The aim is the thickness of a film with (100) faces that brings the electron affinity of GeO2 (rutile) to 6.17 eV, within 0.02 eV. Calculations with HSE06@PBE in GPAW 26.7.0 answer this. Structural relaxation was carried out beforehand with PBE. The accessible settings are limited to 4.5, 6.7, 9 and 11.2 Å.

A first run at 4.5 Å gives 5.83 eV. The first run, at the limit of the available settings, gave too low a value. Only the settings on one side are left, and 6.7 Å is tried next: 6.02 eV. Continuing in the same direction to 9 Å gives 6.17 eV, as the last step was not large enough. The target of 6.17 eV is thus met within tolerance, after three runs.